Here the question is which of 13 crystals that contain titanium gives a mean nearest-neighbour distance of 1.9487 Å. A deviation of 0.0300 Å is allowed. The mean nearest-neighbour distance is calculated candidate by candidate, using PET-OMat-S+D3(BJ) in UPET. The table below shows the known mean atomic mass of each candidate.

```
candidate    structure  mean atomic mass (u)
Ti2NbVO8            Cm                 30.63
Ti3Pt3SiGe2      I-4m2                100.24
TiNiGe            Pnma                 59.73
ZrTi3N4Cl4        Cmm2                 36.05
TiSnSeS3          P3m1                 56.95
La2TiO5           Pnma                 50.71
Li4TiO4           Cmcm                 15.51
TiZnO3             R-3                 32.25
HfTiSe2S2         P3m1                 74.74
NaLaTi2O6       P4/mmm                 35.36
ZrHf2TiO8         C222                 52.01
TiWBi2O8            C2                 64.80
ZrTiO4            P2/c                 33.85
```

Earlier results for crystals that contain titanium show a trend. Those with a higher mean atomic mass mostly have a larger mean nearest-neighbour distance. This guides the choice. ZrTi3N4Cl4 is calculated first. The result is 2.1645 Å. This lies above the target. A lower mean atomic mass should help. Li4TiO4 is taken next, with a mean atomic mass of 15.51 u. The result is 1.8742 Å. A linear estimate points to a mean atomic mass of roughly 20.78 u. Of the remaining crystals, Ti2NbVO8 is closest, with 30.63 u. The calculation gives 1.8854 Å. The value falls short. So the search moves to a higher mean atomic mass. Next is NaLaTi2O6, with 35.36 u. It yields 2.0851 Å. The value is too high. The next crystal, TiZnO3, has a lower mean atomic mass: 32.25 u. It gives 1.9087 Å. That is too low. So the next crystal should have a higher mean atomic mass. The choice is ZrTiO4, with a mean atomic mass of 33.85 u. It gives 1.9572 Å. The value lies within the tolerance. The crystal we wanted has been found.